Using MACE 0.3.16 at the MACE-MPA-0 level, we search for the share of Nb replaced by Ta at which the density of NbAlO4 (Cmmm) equals 4.728 g/cm³ within 0.100 g/cm³. Calculations could be carried out only at 0, 25, 50, 75 and 100 %.

The first run, at 75 %, gives 6.501 g/cm³.
The first value is above the target, and a single point cannot show the trend. A run at 50 % therefore follows, giving 5.920 g/cm³.
The result approached the target without attaining it, and the next setting, 25 %, lies further on. It returns 5.336 g/cm³.
Moving further in the same direction, a run at 0 % is performed, giving 4.758 g/cm³.
The result agrees with the target of 4.728 g/cm³ within the tolerance, which concludes the search.